**Screening crystals that contain sulfur for a chosen band gap**

Among 11 crystals that contain sulfur, I searched for one with a band gap within 0.1 eV of 3.0 eV, calculating the candidates one at a time with PBE+D3(BJ) in SIESTA 5.4.2. Before the calculations, the crystal structures had been relaxed with PBE.

Below, each candidate is listed with its known mean atomic mass.

```
candidate          mean atomic mass (u)
MgZn2Cd3S6 (P3m1)                  57.1
CdSO4 (Pmn2_1)                     34.7
Zn4CdTeS4 (R3m)                    63.0
Mg4CdTeS4 (R3m)                    46.5
Zn5SeS4 (R3m)                      53.4
CdHgSeS (P3m1)                    106.0
Ga2TeS2 (I4_1md)                   66.2
Cd5Se2S3 (R3m)                     81.6
Mg3Cd3SeS5 (P3m1)                  54.1
Rb2S3 (Cmc2_1)                     53.4
ZnS (R3m)                          48.7
```

For crystals that contain sulfur, earlier results indicate that a higher mean atomic mass mostly goes with a smaller value of band gap, and I chose the candidates with this in mind. The first candidate is Ga2TeS2, and its band gap comes out as 2.1 eV. Too low, so I looked for a lower mean atomic mass and took Mg4CdTeS4 (46.5 u). The result is 0.7 eV. Against the rule of thumb, Mg4CdTeS4 took the result further from the target. The mean atomic mass alone does not decide the outcome, and the search goes on. Since the result is too low, the next candidate has a lower mean atomic mass. I chose CdSO4 (34.7 u), which gives 3.0 eV. So this is the crystal that the search was meant to find, reached after three runs.